For LiTiS2 (P-3m1), we look for the share of S replaced by As at which the distance to the site's neighbours comes to 2.6454 Å, within 0.0060 Å. Each run is a calculation with MACE-MPA-0 in MACE 0.3.16. Calculations are available only at the following settings: 0, 5.56, 12.5 and 25 %.

A first run at 0 % yields 2.5270 Å. Since the first run already sat at one end of the range of settings and its value was too low, the remaining candidates all lie on one side of it. Of these, 5.56 % comes next, and it gives 2.5745 Å.

If we draw a straight line through the last two results, it meets the target near 13.9 %. We run at 12.5 %, the closest setting available, and obtain 2.5778 Å. Since the last step helped but did not go far enough, the next run is at 25 %. It gives 2.6426 Å. This lies close enough to the target, and we stop here.